Using PBEsol in GPAW, we calculate the effective electron mass of 13 crystals that contain tin one by one until a value of 0.45 mₑ, within 0.05 mₑ, is found.

Earlier calculations give the band gap for every candidate, as listed in the following table.

```
candidate      structure  band gap (eV)
Zn2Cd2GeSnO8        Pmm2            0.6
Ti4PdPt3SiSn3        R3m            0.8
Rb2Sn2BrCl5         Cmmm            0.5
CsRbSnF6           P-3m1            5.5
GeSn3O8             Immm            1.0
SiGeSnO6              P1            3.0
Si4Ge3Sn            Pmm2            0.3
MgZnSn2O6             Cm            1.6
ZrHf2SnO8             P1            3.4
Ca2TiSnO6           I4/m            3.2
Ca2ZrSnO6         P4/mmm            2.9
GeSnO4            Pmn2_1            1.0
Si4GeSn           C222_1            0.3
```

Earlier results for crystals that contain tin link a larger band gap to a larger effective electron mass in most cases, and the candidates are chosen accordingly.

As the first candidate, Zn2Cd2GeSnO8 has an effective electron mass of 0.16 mₑ.

Being below the target, the result calls for a larger band gap. The next candidate, MgZnSn2O6 at 1.6 eV, gives 0.24 mₑ.

This is below the target, so a crystal with a larger band gap is next: Ca2ZrSnO6, with 2.9 eV. It gives 0.33 mₑ.

Since the result falls short of the target, the next candidate has a larger band gap. This is ZrHf2SnO8 (3.4 eV), which gives 1.32 mₑ.

Linear estimation from the last two results points to a band gap of about 3.0 eV. We take SiGeSnO6, whose band gap of 3.0 eV is the closest available, and obtain 0.47 mₑ.

The search is thus complete after five runs, with this crystal as the result.